Sought: a crystal among 12 crystals that contain antimony whose density is 4.9 g/cm³, within 0.2 g/cm³. The density is obtained with PET-OMat-S in UPET 0.3.1, for one candidate at a time. The candidates are listed below together with their known mean atomic mass.

| candidate | structure | mean atomic mass (u) |
|---|---|---|
| Al2BiSb | P-4m2 | 96.2 |
| Al3GaSbAs3 | Ima2 | 62.1 |
| MgPtSb | half-Heusler | 113.7 |
| LiZr4CuSb6 | I-42m | 97.2 |
| CoSb2 | Pa-3 | 100.8 |
| GdMn2Sb2 | P-3m1 | 102.1 |
| LaRu3SiSb | P-6m2 | 98.7 |
| Al2Ga2InSb5 | R3m | 91.7 |
| Al4Sb2PN | R3m | 49.6 |
| In3Au12Sb | Fmm2 | 176.9 |
| GaIn2SbN4 | Cm | 59.6 |
| Cu2SnSb | P-6m2 | 91.9 |

Earlier results for crystals that contain antimony show that those with a higher mean atomic mass mostly have a higher density. This was used to guide the choice of candidates.

The first candidate is Cu2SnSb, and its density comes out as 7.8 g/cm³. A crystal with a lower mean atomic mass is required, as the last value is too high. Al3GaSbAs3, whose mean atomic mass is 62.1 u, yields 4.1 g/cm³. Since the value is too low, a candidate with a higher mean atomic mass is chosen. Al2Ga2InSb5 (91.7 u) gives 4.9 g/cm³. The target 4.9 g/cm³ is thereby met, so this crystal was taken as the one looked for.